Our search covers 9 crystals that contain oxygen. The target is a density of states near the Fermi level of 0.233 states/eV per atom with a tolerance of 0.007 states/eV per atom. Each step is one calculation with PBEsol in Quantum ESPRESSO. These results rest on structures relaxed with LDA, which is another method than the one used here. We start from what is known. The following table lists the mean atomic mass of each candidate.

```
candidate  structure  mean atomic mass (u)
La2TiMnO6      Fm-3m                    48
TiIn2CoO6      P-6m2                    43
TiMnPb2O6     P4/mmm                    61
Sr2NbPbO6     P4/mmm                    57
BaSrNb2O6      Fm-3m                    51
Sr2ZrNbO6     P4/mmm                    46
TiMn2AuO4       Pmmm                    52
TiWO4          I-4m2                    49
Mn2NiAuO4       Pmmm                    54
```

A trend from earlier results guides the choice. Among crystals that contain oxygen, those whose mean atomic mass is higher mostly have a density of states near the Fermi level that is lower.

The first candidate is TiWO4, which gives 0.290 states/eV per atom. Too high. To bring the value down, we move to a higher mean atomic mass. The next candidate is BaSrNb2O6 with 51 u, and it gives 0.239 states/eV per atom. The result lies within the tolerance, so we have found the crystal we wanted after two runs.